Goal: find the share of Al replaced by Ge at which SrAl4 (I4/mmm) has a lattice parameter a of 4.4168 Å within 0.0010 Å, using PBEsol calculations in VASP 6.6.1. Runs are possible only at 0, 2.78, 5 and 12.5 %.

First run: 12.5 %, giving 4.4380 Å. Starting from an extreme setting gave a value that was too high. That leaves settings on one side only, and 5 % comes next, with a result of 4.4297 Å.

Still short of the target, so the search continues to 2.78 %: 4.4189 Å. Not yet far enough. At 0 %, further along, the value is 4.4129 Å. Neither 0 % nor 2.78 % hits the target of 4.4168 Å within the tolerance, although the two neighbouring settings bracket it. With 4.4189 Å, 2.78 % comes closest. On a straight line between their results, the target falls at about 1.8 %.